The aim is to find the thickness of a film with (001) faces that brings the mean nearest-neighbour distance of YbTe (rock salt) to 3.065 Å, with a tolerance of 0.002 Å. Runs were done with MACE-MPA-0 in MACE. Apart from 6.2, 9.3, 12.5 and 15.6 Å, no settings are accessible to the runs.

Starting at 12.5 Å, the result is 3.104 Å. This is too high, and from one run the direction to go is not known, so a second run is made at 15.6 Å. It gives 3.114 Å.

As the last step moved away from the target, a run at 9.3 Å on the opposite side was made. It yields 3.101 Å. The last step went the right way but not far enough, so 6.2 Å is tried next. It gives 3.066 Å. That lies within the tolerance, and no further runs were needed.